**Selection among crystals that contain tellurium by shear modulus**

Among 12 crystals that contain tellurium, we seek one with a shear modulus of 31.05 GPa within 1.00 GPa. The shear modulus is calculated for one candidate at a time with WC in SIESTA 5.4.2. Earlier calculations provide the volume per atom for every candidate, as summarised in the following table.

| candidate | volume per atom (Å³) |
|---|---|
| MgNi2Te3 (P6_322) | 20.57 |
| Zn6Te3Se2S (P31m) | 24.54 |
| HgPb2Te3 (P-3m1) | 31.51 |
| Hg2TeSe (R3m) | 32.09 |
| Hg3PbTe4 (P-43m) | 36.63 |
| HfRuTe (half-Heusler) | 20.47 |
| PbTe (rock salt) | 33.84 |
| AgInTe2 (I-42d) | 33.72 |
| LuTeF (R-3m) | 22.62 |
| GeTe (R3m) | 27.02 |
| Pb4TeSe3 (Cmmm) | 30.25 |
| ZnCd3Te4 (P-43m) | 32.91 |

Among crystals that contain tellurium, previous calculations indicate that a larger volume per atom generally accompanies a lower shear modulus, and the selection is made accordingly.

The search starts with GeTe, which gives 37.71 GPa. The result being too high, the search proceeds to Pb4TeSe3, whose volume per atom of 30.25 Å³ is larger. It returns 30.70 GPa. Its result meets the target of 31.05 GPa, so this is the crystal that was looked for.